To find the biaxial strain in the (001) plane at which Cd2SeS (Pmn2_1) has a volume per atom of 28.485 Å³ (within 0.010 Å³), I ran a series of revPBE calculations with SIESTA 5.4.2. Keep in mind that the available settings are limited to 0, +0.5, +1 and +1.5 %.

The first run, at 0 %, gives 28.285 Å³.

Because stretching a crystal usually gives it more volume, a result that is too low points toward +1 %. Running that setting gives 28.427 Å³.

Drawing a straight line through the two most recent points puts the target near +1.41 %, so the next run is at +1.5 %, the closest setting available, and it yields 28.488 Å³.

The result is within the tolerance, which ends the search after three runs.